**Tuning the maximum zone-centre phonon frequency without LO shift of AlIr (CsCl type) by pressure**

For AlIr (CsCl type) I look for the pressure that brings the maximum zone-centre phonon frequency without LO shift to 297.4 cm⁻¹ within 1.0 cm⁻¹. The runs are PBE calculations done in CP2K. Calculations can be done at 0, 2.5, 5 and 10 GPa and at no other settings.

At 0 GPa the result is 283.8 cm⁻¹. I began at an extreme setting, and the value came out too low. That leaves the settings on a single side, and of these I take 2.5 GPa next. The result is 290.9 cm⁻¹.

The linear estimate through the last two points is 4.8 GPa. Taking the nearest available setting, 5 GPa, I obtain 297.8 cm⁻¹. This result lies close enough to 297.4 cm⁻¹, and the search ends after three runs.